# Volume per atom of MgO (P6_3/mmc) as a function of pressure

This section records a search for the pressure at which the volume per atom of MgO (P6_3/mmc) equals 10.01 Å³ to within 0.05 Å³. All runs used PBEsol in the unnamed code. I can only run the calculation at the following settings: 0, 4, 8, 12 and 16 GPa.

At 0 GPa, the first run gives 11.09 Å³. The current value is too high. From physics, pressure lowers the volume per atom. The next setting is therefore 8 GPa, and there the value is 10.49 Å³.

The linear estimate from the last two runs is about 14.4 GPa. I used 16 GPa, the nearest setting available, and it gives 10.03 Å³. I accepted this value, since it lies within the tolerance, and made no further runs.